Finding the strain along [001] under uniaxial stress that gives ZrTiN2 (P4/mmm) the Fermi velocity we want

We want the strain along [001] under uniaxial stress at which the Fermi velocity of ZrTiN2 (P4/mmm) reaches 7.0 ×10⁵ m/s, within 0.1 ×10⁵ m/s, and we find it with PBEsol calculations in Elk. We take the crystal structures as relaxed beforehand with PBE, and compute everything here on top of them. The settings we can actually compute are -1.5, 0, +1.5 and +3 %, and that is the full list.

The first run, at 0 %, gives 7.3 ×10⁵ m/s. We need a lower value but can't tell the direction from one run, so we check +1.5 %. It gives 7.2 ×10⁵ m/s.

That step goes the right way but not far enough, so we push on to +3 %, which gives 7.0 ×10⁵ m/s. We are within the tolerance now, so we can stop. In total it takes three runs.